For MnB2 (P6/mmm), which strain along [0001] under uniaxial stress gives a volume per atom of 7.532 Å³ within 0.008 Å³? Calculations with PBEsol in VASP 6.6.1 answer this. We can run at -1.2, 0, +1.2 and +2.4 % and at no other setting.

Run 1 at 0 % gives 7.421 Å³. The last result was too low. The next step follows because stretching a crystal usually gives it more volume. It is +1.2 %, which gives 7.476 Å³.

A linear estimate puts the target near +2.4 %. The run at +2.4 %, the nearest available, gives 7.530 Å³. This falls within the tolerance, and the search is done.